## Strain along [100] under uniaxial stress as a handle on the volume per atom of Si2GeC (Cm)

The question here is which strain along [100] under uniaxial stress brings the volume per atom of Si2GeC (Cm) to 14.717 Å³, with a tolerance of 0.007 Å³. The runs were done with LDA in CP2K 2026.2. Only the settings -2.4, -1.2, 0, +1.2 and +2.4 % are available for runs.

We start at 0 % and obtain 14.621 Å³. The current result is too low. We know that stretching a crystal usually gives it more volume, so we move to +2.4 %, and the value there is 14.737 Å³. The runs at 0 % and +2.4 % bracket the target. A run at +1.2 %, between the two, gives 14.703 Å³. Between +1.2 % and +2.4 % the result crosses the target of 14.717 Å³, yet neither setting is close enough. The best we can offer is +1.2 %, which gives 14.703 Å³. Interpolating linearly between the two gives an estimate of about +1.7 %.

All of the runs mentioned so far are collected below in the order they were made.

```json
[
  {"strain (%)": 0, "volume per atom (Å³)": 14.621},
  {"strain (%)": 2.4, "volume per atom (Å³)": 14.737},
  {"strain (%)": 1.2, "volume per atom (Å³)": 14.703}
]
```